The hunt through crystals of space group R3m for a given band gap

Among 12 crystals of space group R3m, we look for one whose band gap is 2.879 eV, give or take 0.100 eV, using HSE06@PBE in GPAW to calculate one candidate after another. The structures themselves come from an earlier relaxation with PBEsol. We already have the mean atomic mass of each crystal, as listed here.

| candidate | mean atomic mass (u) |
|---|---|
| CaSbCN | 47.0 |
| ZrGe2N4 | 41.8 |
| MgCdSe2 | 73.7 |
| Na2TaNbO6 | 41.6 |
| BaHfN2 | 86.0 |
| MgCdS2 | 50.2 |
| MgCdTe2 | 98.0 |
| Si4GeSn3C8 | 39.8 |
| GeSn3Te4 | 117.4 |
| NaCNO | 16.3 |
| MgPbTeSe | 109.5 |
| ZnCdSe2 | 83.9 |

The search is guided by earlier results for crystals of space group R3m, in which a higher mean atomic mass usually came with a smaller band gap.

For MgCdTe2, the first candidate, the result is 2.100 eV.

That is too low, so the next candidate should have a lower mean atomic mass: ZnCdSe2, at 83.9 u. It gives 1.593 eV.

Against the rule of thumb, ZnCdSe2 takes us further from the target. The mean atomic mass is evidently not the only thing that counts, and the search continues. Since the result is too low, the search turns to MgCdS2, whose mean atomic mass is lower at 50.2 u. Its result is 2.894 eV.

This is the crystal the search was looking for, found after three runs.